Looking through crystals that contain hafnium for a crystal of the right c-axis phonon-limited resistivity at 300 K

The task is to pick, from 13 crystals that contain hafnium, a crystal whose c-axis phonon-limited resistivity at 300 K is 12.0 μΩ cm, within 1.0 μΩ cm. The c-axis phonon-limited resistivity at 300 K is computed with PBEsol in the unnamed code, one candidate after another.

Here is the Drude plasma energy for each candidate, taken from earlier calculations:

| candidate | structure | Drude plasma energy (eV) |
|---|---|---|
| HfNbGe2 | P4/mmm | 4.315 |
| ZrHfCN | P4/mmm | 6.252 |
| Hf2TaC3 | I4/mmm | 5.635 |
| Hf2AlN | R-3m | 4.305 |
| Zr2Hf2O | P4/mmm | 4.863 |
| Hf2InC | R3m | 3.910 |
| Hf2TiC3 | P-3m1 | 3.578 |
| ScHfN2 | P4/mmm | 6.914 |
| HfNbSi | P3m1 | 4.430 |
| HfCd3 | I4/mmm | 4.759 |
| Zr2HfCN2 | P3m1 | 7.133 |
| Hf2TaC2N | P3m1 | 5.542 |
| Hf2TiC2N | P-3m1 | 5.157 |

Earlier results show that, for crystals that contain hafnium, those with a higher Drude plasma energy mostly have a lower c-axis phonon-limited resistivity at 300 K. The choice of candidates follows this. I started with ScHfN2, whose c-axis phonon-limited resistivity at 300 K comes out as 9.1 μΩ cm. That is too low, so the next candidate should have a lower Drude plasma energy: ZrHfCN, with 6.252 eV. It gives 11.3 μΩ cm. This crystal matches the target within tolerance, which ends the search.